Which of 8 crystals of three elements has a maximum zone-centre phonon frequency without LO shift of 195 cm⁻¹, within 20 cm⁻¹? We answer this one candidate at a time. Each calculation uses PBEsol in VASP. Each candidate's mean nearest-neighbour distance was calculated before. The values are listed here.

| candidate | structure | mean nearest-neighbour distance (Å) |
|---|---|---|
| Rb2WCl6 | Fm-3m | 2.61 |
| HfCdO3 | R3c | 2.08 |
| Mn2Al3Co | P4/mmm | 2.50 |
| MnNi2Ge | Heusler | 2.48 |
| RbCdBr3 | P6_3mc | 2.96 |
| ZrTiO4 | I4_1md | 1.96 |
| Sb4Te3Se3 | C2/m | 2.89 |
| SrWO3 | cubic perovskite | 2.15 |

For crystals of three elements, mean nearest-neighbour distances and maximum zone-centre phonon frequencies without LO shift mostly move in opposite directions in earlier results. So a larger mean nearest-neighbour distance points to a lower maximum zone-centre phonon frequency without LO shift. The choice follows this rule.

HfCdO3 is calculated first. Its maximum zone-centre phonon frequency without LO shift is 771 cm⁻¹. Too high. The next candidate needs a larger mean nearest-neighbour distance. We take Sb4Te3Se3, at 2.89 Å. The result is 186 cm⁻¹. This crystal fits. The search is complete after two runs.